An effective hole mass of 0.5 mₑ, within 0.1 mₑ, is sought among 11 crystals that contain aluminium. Candidates are calculated one after another with SCAN in GPAW. The calculations used structures relaxed beforehand with PBEsol. Earlier calculations provide the band gap of all candidates. They are collected in the table below.

```
candidate   structure  band gap (eV)
Al2SbAs         P-4m2            1.0
Al2GaBN4         P3m1            4.0
Al4Ga2As5P       P3m1            1.4
Al3GaO6            R3            5.6
MgAl2C2         P-3m1            2.1
Al6SbAs3P2       P31m            2.0
Ga3AlAs4        I-42m            1.1
Al2InAs2P        P3m1            1.2
ScAl3Ga4P8       Fmm2            1.9
AlGaSbAs          R3m            0.7
Al2O3            R-3c            7.0
```

Earlier results for crystals that contain aluminium show that those with a larger band gap mostly have a larger effective hole mass. This trend guided the choice of candidates. The first candidate is Al6SbAs3P2. Its effective hole mass is 0.3 mₑ. This is too low. A crystal with a larger band gap is next. This is MgAl2C2, with a band gap of 2.1 eV. It gives 0.6 mₑ. This crystal is therefore the one sought.